Matching a target minimum direct gap within a set of crystals that contain selenium

In this example we have 11 crystals that contain selenium and want to find one whose minimum direct gap is 1.05 eV, within 0.10 eV. The minimum direct gap is calculated for one candidate at a time, using GLLB-SC in GPAW. For these calculations we started from crystal structures that had been relaxed with HSE06+D3.

The following table lists the candidates together with their mean atomic mass, which is already known.

```
candidate          mean atomic mass (u)
GaSe (R3m)                        74.35
InSe (P6_3/mmc)                   96.90
Se2C (P4_2/mnm)                   56.65
Se2C (Pnma)                       56.65
Se2C (rutile)                     56.65
Bi4Sb2Se3 (P-3m1)                146.26
Zr3SeS5 (R3)                      56.99
HfSe2 (CdI2 type)                112.14
H3SeC4 (P2_1/c)                   16.25
Bi4As2Se3 (P-3m1)                135.85
MoSe2 (R3m)                       84.63
```

For crystals that contain selenium, earlier results suggest that a higher mean atomic mass usually goes together with a smaller minimum direct gap. This gives us a useful hint about which candidate to try next.

1. We begin with InSe, whose minimum direct gap comes out as 1.16 eV.
2. To bring the value down toward the target, we pick a crystal with a higher mean atomic mass, namely HfSe2 with 112.14 u. It yields 2.22 eV.
3. The rule of thumb did not work for HfSe2, whose result lies further from the target. The mean atomic mass is evidently not the whole story, and we keep searching. To bring the value down toward the target, we pick a crystal with a higher mean atomic mass, namely Bi4Sb2Se3 with 146.26 u. It yields 1.08 eV.

This crystal therefore meets the target of 1.05 eV within the tolerance, and the search stops after three runs.